## Selection among crystals that contain antimony by band gap

Which of 12 crystals that contain antimony has a band gap of 1.052 eV within 0.050 eV? Candidates are calculated one at a time with HSE06 in the unnamed code. The crystal structures were relaxed beforehand with a different method, r2SCAN.

For guidance, the already known mean atomic mass of the candidates is tabulated below.

```
candidate         structure  mean atomic mass (u)
Sn3Sb                 I-42d                119.47
ZnSnSb2               I-42d                106.90
Sr2Mg3CdBi2Sb2           Cm                102.20
Sr2MgCd3Bi2Sb2           Cm                119.83
Li9Sb2As               Immm                 31.74
ZnSiSbAs         I2_12_12_1                 72.54
Ga2In2Sb3As             R3m                101.16
AlIn2Sb3               Imm2                103.65
Ga2SbAs                  Cm                 84.03
Li3Sb                I4/mmm                 35.65
GeSb2Te4              I-4m2                118.08
InSb            zinc blende                118.29
```

For crystals that contain antimony, earlier results show that those with a higher mean atomic mass mostly have a smaller band gap. The next candidate is chosen on this basis.

Starting with Ga2SbAs, the calculated band gap is 0.474 eV. Since the value falls short of the target, Li3Sb is chosen next for its lower mean atomic mass of 35.65 u. Result: 1.178 eV. Since the value exceeds the target, ZnSiSbAs is chosen next for its higher mean atomic mass of 72.54 u. Result: 1.054 eV. This crystal is the one sought. The search is complete.